Target: a density of 4.668 g/cm³, within 0.600 g/cm³, among 15 crystals of two elements. Each candidate is calculated in turn with r2SCAN in VASP.

Listed below is the mean atomic mass of each candidate, known in advance.

| candidate | structure | mean atomic mass (u) |
|---|---|---|
| Ba3Ni | Cmmm | 117.67 |
| KC2 | I4/mmm | 21.04 |
| BiO2 | fluorite | 80.33 |
| ZrHg3 | Cu3Au type | 173.25 |
| GaHg | Aem2 | 135.16 |
| Re3B | Cmcm | 142.36 |
| Al3Au5 | Cmmm | 133.22 |
| Al5Ni4 | I4/mmm | 41.08 |
| CaGa2 | P6/mmm | 59.84 |
| Ge5Sn | I-4m2 | 80.31 |
| Ca2Pb | antifluorite | 95.79 |
| TiRe7 | P2/m | 168.92 |
| Si2C | C222_1 | 22.73 |
| InSe | Pnnm | 96.90 |
| In4Se3 | R-3m | 99.46 |

Guided by earlier results for crystals of two elements, where a higher mean atomic mass mostly came with a higher density, the search picks candidates accordingly.

First up is TiRe7, at 18.899 g/cm³.

That is too high, so a crystal with a lower mean atomic mass is next: CaGa2, with a mean atomic mass of 59.84 u. It gives 4.353 g/cm³.

Target of 4.668 g/cm³ met. This crystal is the one the search was after.